### Target lattice parameter a of AlGaCoPd (P4mm): search over the pressure

The pressure is varied until the lattice parameter a of AlGaCoPd (P4mm) lies within 0.004 Å of 2.857 Å. The lattice parameter a is obtained with PET-OMat-S in UPET 0.3.1. Only the settings 0, 2, 4, 6 and 8 GPa are available for calculation.

Run 1 is at 0 GPa and gives 2.934 Å. The search has so far given a value that is too high. We used the fact that pressure usually shortens the lattice parameters to choose the next setting. That setting is 2 GPa. The result is 2.916 Å.

The last two runs, joined by a straight line, point to about 8.6 GPa. The closest available setting, 8 GPa, gives 2.859 Å. This result matches the target of 2.857 Å within the tolerance. The search ends here, after three runs.